Using PBEsol in the unnamed code, candidates from 12 indium-doped crystals that contain phosphorus are calculated in turn to find a change in volume per atom of 1.56 %, within 0.09 %. The candidates, with distance to the site's neighbours as known from earlier calculations:

```
candidate,crystal structure,defect,mean distance to neighbours (Å)
Ga5As4P,Cm,"In-doped, cell of 30 atoms",2.59
Cd2Sn2Sb3P,C2,"In-doped, cell of 32 atoms",2.74
GaAlP2,R3m,"In-doped, cell of 28 atoms",2.54
Pd5SnP,P4/mmm,"In-doped, cell of 28 atoms",2.83
MgSiP2,I-42d,"In-doped, cell of 40 atoms",2.57
MoP,WC type,"In-doped, cell of 36 atoms",2.58
CdP2,Pna2_1,"In-doped, cell of 24 atoms",2.59
ZnSiP2,I-42d,"In-doped, cell of 32 atoms",2.49
Zn2Ge2As3P,C2,"In-doped, cell of 32 atoms",2.57
Al5GaAs2P4,P3m1,"In-doped, cell of 48 atoms",2.54
ZnGeP2,I-42d,"In-doped, cell of 40 atoms",2.52
Al3GaP2N2,P3m1,"In-doped, cell of 32 atoms",2.21
```

Guide for the choice: in earlier results for indium-doped crystals that contain phosphorus, distance to the site's neighbours and change in volume per atom mostly move in opposite directions, a larger distance to the site's neighbours with a smaller change in volume per atom.

1. The first candidate is In-doped Cd2Sn2Sb3P. Its change in volume per atom comes out as -0.43 %.
2. To raise the result, the next crystal has a smaller distance to the site's neighbours: In-doped ZnSiP2, at 2.49 Å. Its calculation gives 2.08 %.
3. Since the value is too high, In-doped MoP is tried next for its larger distance to the site's neighbours of 2.58 Å. It gives 2.02 %.
4. The value lies above the target. A larger distance to the site's neighbours is called for, and In-doped Ga5As4P, at 2.59 Å, gives 1.51 %.

Found after four runs: this crystal is within the tolerance of the target value.